Using UPET 0.3.1 with PET-OMat-S, the Debye temperature is calculated for one of 13 crystals of space group Pm-3m after another, until one comes within 10.0 K of 249.0 K.

Here are the candidates together with their mean nearest-neighbour distance, as found in earlier calculations.

```
candidate  mean nearest-neighbour distance (Å)
Fe4N                                     2.048
La3LuS4                                  2.887
SbO                                      2.334
Co3NiH4                                  1.853
La3InN                                   2.784
Ge4SeS3                                  2.753
LiCo3C                                   2.013
CdSn3O4                                  2.519
Cr3GaN                                   2.072
La3InC                                   2.838
Cd3CoO4                                  2.345
Cd3PbSe4                                 2.938
Mn3GaC                                   2.059
```

For crystals of space group Pm-3m, earlier results point to a simple pattern: the mean nearest-neighbour distance and the Debye temperature tend to move in opposite directions. A larger mean nearest-neighbour distance mostly means a lower Debye temperature, and the choice follows from that.

The search starts with SbO, which gives 302.8 K.

Too high. Moving to a larger mean nearest-neighbour distance, the next choice is Cd3CoO4 (2.345 Å), which yields 351.4 K.

The result for Cd3CoO4 moved away from the target, against the rule of thumb, so the mean nearest-neighbour distance is not all that counts. The search goes on. To bring the value down, a crystal with a larger mean nearest-neighbour distance is needed. Ge4SeS3, with a mean nearest-neighbour distance of 2.753 Å, gives 321.6 K.

Since the result is above the target, a crystal with a larger mean nearest-neighbour distance comes next. Cd3PbSe4, at 2.938 Å, gives 219.7 K.

From a straight line through the last two points, the target corresponds to a mean nearest-neighbour distance of roughly 2.885 Å. Among the remaining crystals, La3LuS4 with 2.887 Å comes closest. It gives 251.2 K.

That matches 249.0 K within the tolerance, so this crystal is the one sought, found after five runs.